Finding a crystal with a set minimum direct gap among crystals of three elements

The target is a minimum direct gap of 1.05 eV, within 0.10 eV. The candidates are 12 crystals of three elements. Each run uses r2SCAN in the unnamed code on one candidate. The volume per atom of each candidate is known from earlier calculations. The table lists these values.

| candidate | volume per atom (Å³) |
|---|---|
| Ga2CdO4 (I-4) | 14.300 |
| ScIn3N4 (P3m1) | 15.269 |
| SnPbO3 (cubic perovskite) | 13.539 |
| LuTaO4 (C2/c) | 11.832 |
| Ge3Sn3N8 (Cc) | 14.423 |
| Pb2SeS (P4mm) | 28.234 |
| Cd5Se4S (Imm2) | 28.112 |
| YAl2N3 (Cmcm) | 10.836 |
| Na5AgTe3 (P-62m) | 32.953 |
| TiCdN2 (P3m1) | 12.085 |
| GeSnO4 (I4_1md) | 10.713 |
| Al7As5P2 (R3m) | 22.190 |

The choice of candidates is guided by earlier results. For crystals of three elements, those with a larger volume per atom mostly have a smaller minimum direct gap.

1. The first run is for SnPbO3. It gives 3.33 eV.
2. The value is above the target. The next candidate should have a larger volume per atom. Pb2SeS has 28.234 Å³, and it gives 0.58 eV.
3. A straight line through the last two results puts the target at a volume per atom of about 25.722 Å³. Among the remaining candidates, Cd5Se4S comes nearest, at 28.112 Å³. It gives 1.09 eV.

The tolerance is met. The search ends after three runs.